# Strain along [0001] under uniaxial stress required for a given mean nearest-neighbour distance of CdS (wurtzite)

Target: a mean nearest-neighbour distance of 2.5275 Å for CdS (wurtzite), within 0.0005 Å. Variable: strain along [0001] under uniaxial stress. Method: PBEsol in VASP. Runs are possible only at the following settings: -2.4, -1.2, 0, +1.2 and +2.4 %.

A first calculation at 0 % gives 2.5247 Å. So far the result is too low. It is known that stretching a crystal usually moves its atoms apart. The next setting is therefore +1.2 %, and it yields 2.5275 Å. With this result inside the tolerance of the target, the search is complete.